**Minimum direct gap of HfSiO4 (Fmmm) as a function of biaxial strain in the (100) plane**

At which biaxial strain in the (100) plane does the minimum direct gap of HfSiO4 (Fmmm) reach 3.986 eV, within 0.030 eV? PBEsol calculations in VASP answer this. The answer is limited to the computed settings, which are -1.2, 0, +1.2 and +2.4 %.

First run: 0 %, giving 4.393 eV. Since the result exceeds the target and a single run cannot show the direction, +1.2 % is tried next. The result is 4.199 eV. By linear estimate from the last two runs, the target lies near +2.5 %. The run at +2.4 %, the closest setting available, gives 3.982 eV. With this run the target of 3.986 eV is reached within the tolerance, after three runs in all.